Screening crystals that contain nitrogen by shear modulus

We look for a crystal among 12 crystals that contain nitrogen whose shear modulus is 71.8 GPa, within 5.0 GPa. The shear modulus is calculated with PET-MAD-S 1.6, using UPET, for one candidate after the other. From earlier calculations, the candidates have the following values of volume per atom.

| candidate | structure | volume per atom (Å³) |
|---|---|---|
| ZrHfCN | Pm | 12.4 |
| In5BN6 | P31m | 13.4 |
| ZrCdN2 | P3m1 | 13.9 |
| Sc2AlIn3N6 | P31m | 14.2 |
| ScV2IN2 | P-6m2 | 14.1 |
| Al3In3Sb4N2 | P3m1 | 25.0 |
| ZrMo2N3 | P-6m2 | 10.6 |
| YIn5N6 | P31m | 16.0 |
| Y2ScInN4 | R-3m | 13.3 |
| Zr4Hf4C3N5 | Cm | 12.2 |
| Ga3InN4 | P-43m | 12.4 |
| Ga2In4As4PN | C222 | 23.6 |

Earlier results for crystals that contain nitrogen show that those with a larger volume per atom mostly have a lower shear modulus. We use this to guide the choice of the next candidate.

The first candidate is ZrMo2N3, with a shear modulus of 140.9 GPa.

That is too high. Moving to a larger volume per atom, we take YIn5N6, whose volume per atom is 16.0 Å³. Its result is 47.9 GPa.

Drawing a straight line through the previous two points, the target should be near a volume per atom of 14.6 Å³. The nearest remaining candidate is Sc2AlIn3N6, at 14.2 Å³, which gives 58.5 GPa.

The linear estimate from the last two results is a volume per atom of about 11.9 Å³. The closest remaining candidate is Zr4Hf4C3N5, with 12.2 Å³, and it yields 153.5 GPa.

From a linear estimate, a volume per atom of about 13.9 Å³ should hit the target. Of the remaining crystals, ZrCdN2 is closest at 13.9 Å³, and its result is 48.3 GPa.

Drawing a straight line through the previous two points, the target should be near a volume per atom of 13.5 Å³. The nearest remaining candidate is In5BN6, at 13.4 Å³, which gives 71.4 GPa.

This result meets the tolerance, so this crystal is the one we wanted.